**Searching crystals that contain silicon for a wanted minimum direct gap**

To find which of 8 crystals that contain silicon has a minimum direct gap of 1.187 eV, within 0.100 eV, we run PBE calculations in CP2K on one candidate at a time. Earlier calculations give the mean nearest-neighbour distance of each candidate:

| candidate | structure | mean nearest-neighbour distance (Å) |
|---|---|---|
| ZnSiO3 | Pnma | 1.86 |
| HfSiGePbO8 | P2 | 1.90 |
| Ti3Pt3SiGe2 | I-4m2 | 2.57 |
| Hf2SiGeO8 | I-4m2 | 1.77 |
| Si3Ge2Sn | Imm2 | 2.46 |
| SiGe2 | P3m1 | 2.44 |
| SiGeSnS6 | P2 | 2.22 |
| NiSi3P4 | I-42m | 2.21 |

We can use a trend from earlier results: in crystals that contain silicon, a larger mean nearest-neighbour distance usually comes with a smaller minimum direct gap. The first candidate is NiSi3P4, with a minimum direct gap of 0.497 eV. Since the value is too low, the next candidate has a smaller mean nearest-neighbour distance: HfSiGePbO8 with 1.90 Å, giving 1.130 eV. This is the crystal we were looking for.